Calculations at the PET-OMat-S level with UPET were used to find the thickness of a film with (010) faces for which the mean nearest-neighbour distance of TaNbN2 (Pmm2) equals 2.184 Å to within 0.004 Å. The available settings are restricted to 4.4, 7.3, 10.3 and 13.2 Å.

A first run at 7.3 Å gave 2.146 Å. A second run at 13.2 Å was made to determine the direction, since the first value was too low. It yielded 2.183 Å. With this value, the target is reproduced within the tolerance, and the search was terminated.